Selecting from crystals of space group R3m by band gap

Which of 8 crystals of space group R3m has a band gap of 0.83 eV, to within 0.10 eV? To answer this, the band gap is calculated for one candidate at a time, with PBE in CP2K 2026.2. Earlier calculations give the formation energy for every candidate, as set out in the following table.

| candidate | formation energy (eV/atom) |
|---|---|
| Al4GaAs5 | -0.4711 |
| In5P4N | -0.0544 |
| Ca3SiO5 | -2.9870 |
| Si6SnC7 | -0.0169 |
| LiCrSeS | -0.9749 |
| ScAlSb2 | -0.2734 |
| ScAlN2 | -1.4510 |
| Si3C2 | 0.4814 |

Earlier results for crystals of space group R3m show that those with a higher formation energy mostly have a smaller band gap. This guides the choice of the next candidate.

For the first candidate, Al4GaAs5, the band gap comes out at 1.11 eV.

Since the value exceeds the target, the next candidate should have a higher formation energy. This is ScAlSb2, at -0.2734 eV/atom, which yields 0.86 eV.

The result fits the target, so this is the crystal in question. In all, two runs were made.